**Searching crystals of space group R-3m for a target maximum zone-centre phonon frequency without LO shift**

For 11 crystals of space group R-3m, PET-OMat-S calculations in UPET determine the maximum zone-centre phonon frequency without LO shift one crystal at a time until one matches 605.64 cm⁻¹ within 20.00 cm⁻¹. The following table gives the known mean atomic mass for all candidates.

| candidate | mean atomic mass (u) |
|---|---|
| Mo2SiC | 58.0 |
| ZrTa2Nb2N5 | 70.9 |
| Fe4Rh | 65.3 |
| TiRuSi4 | 43.5 |
| GeSn5N8 | 55.6 |
| Al5P2N3 | 23.9 |
| Cd4SnSe5 | 96.3 |
| GeBi2Te2Se2 | 129.1 |
| Fe5Ni3Pt2 | 84.5 |
| HfSi5N8 | 30.8 |
| VGeN2 | 37.9 |

The search draws on a trend from earlier results: crystals of space group R-3m with a higher mean atomic mass mostly have a lower maximum zone-centre phonon frequency without LO shift. The search begins with Cd4SnSe5, which gives 157.32 cm⁻¹. To raise the value, the next candidate is VGeN2, with a lower mean atomic mass of 37.9 u. It gives 455.90 cm⁻¹. The result falls short of the target. We pick Al5P2N3, with a lower mean atomic mass of 23.9 u, and obtain 600.91 cm⁻¹. Al5P2N3 meets the target with 600.91 cm⁻¹, after three runs.